**A crystal of required density, sought among crystals that contain nitrogen**

Among 11 crystals that contain nitrogen, one is sought whose density lies within 0.300 g/cm³ of 7.687 g/cm³. The density is obtained candidate by candidate from PBEsol calculations in VASP. The following table gives the known mean atomic mass of every candidate.

```
candidate  structure  mean atomic mass (u)
SrTaNO2         Ama2                    63
Zn3MoN4         P2_1                    44
InBN2          P-6m2                    38
ZrHf3N4         C2/c                    85
Ta2Nb3N5       P-6m2                    71
GaPN2O            Cm                    29
HfNb3CN3        Amm2                    64
ZrHfTi2N4      I-4m2                    53
Nb4C4N            Cm                    48
Zr3HfN4         C2/m                    64
GaAlN2          P3m1                    31
```

In earlier results for crystals that contain nitrogen, those with a higher mean atomic mass have mostly shown a higher density. The search makes use of this.

Starting with GaAlN2, one obtains 4.741 g/cm³.

The result falls short of the target. The next candidate is therefore ZrHfTi2N4, whose mean atomic mass is higher at 53 u, and it yields 8.297 g/cm³.

The straight line through the two most recent results meets the target at a mean atomic mass of about 49 u. Nearest of the rest is Nb4C4N, at 48 u, with a result of 6.830 g/cm³.

The mean atomic mass of the wanted crystal should lie between 48 u and 53 u, on the evidence of the results so far and the rule behind the search. No untried candidate is to be found there, so the search stopped after three runs. The nearest result was 8.297 g/cm³, for ZrHfTi2N4.